The biaxial strain in the (001) plane is varied until the band gap of BaCdAs2O7 (P-1) comes to 2.545 eV, within 0.010 eV. The runs use PBEsol in VASP 6.6.1. Runs can only be done at -1.5, 0, +1.5 and +3 %.

Starting at 0 %, the calculation gives 2.572 eV. Too high so far. To learn the direction, a second run is made at +3 %, giving 2.466 eV. The target lies between the results at 0 % and +3 %, so the next run is at +1.5 %, between them. It gives 2.523 eV. The target of 2.545 eV falls between two neighbouring settings, 0 % and +1.5 %. Neither result is close enough. The closer of the two is +1.5 %, which gives 2.523 eV. Drawing a straight line between the results, the target corresponds to about +0.8 %.